This page records a search among 13 crystals that contain indium for a maximum zone-centre phonon frequency without LO shift of 321.7 cm⁻¹ (tolerance 30.0 cm⁻¹). Each candidate was calculated individually with PBE as implemented in VASP 6.6.1. The following table lists the mean nearest-neighbour distance of each candidate, taken from earlier calculations.

| candidate | structure | mean nearest-neighbour distance (Å) |
|---|---|---|
| Al3In2As4N | Cm | 2.3111 |
| ScAlIn2N4 | P2/m | 2.2061 |
| Cs2RbInF6 | Fm-3m | 2.4342 |
| GaInAsP | P-4m2 | 2.5028 |
| InBO3 | Pmmn | 1.5033 |
| AlIn5P6 | P3m1 | 2.5238 |
| AlIn2Sb3 | I-4m2 | 2.7916 |
| ScInO3 | R3c | 2.0949 |
| LiInF4 | R-3m | 2.1504 |
| Ga2In3As5 | Cm | 2.5465 |
| In3P2N | P3m1 | 2.3838 |
| AlInB2N4 | P3m1 | 1.6941 |
| YAlIn2N4 | P3m1 | 2.0850 |

Earlier results for crystals that contain indium show that those with a larger mean nearest-neighbour distance mostly have a lower maximum zone-centre phonon frequency without LO shift. This tendency guides the choice of the next candidate.

The value obtained for Cs2RbInF6, the starting candidate, is 469.4 cm⁻¹.

The value lies above the target. AlIn5P6, whose mean nearest-neighbour distance is larger at 2.5238 Å, is therefore calculated next and gives 423.0 cm⁻¹.

Linear estimate from the last two points: target at a mean nearest-neighbour distance of about 2.7194 Å. Closest remaining candidate: AlIn2Sb3, at 2.7916 Å. Result: 294.5 cm⁻¹.

Since the value is within the tolerance, this crystal is identified as the one sought, and no further candidates need to be examined.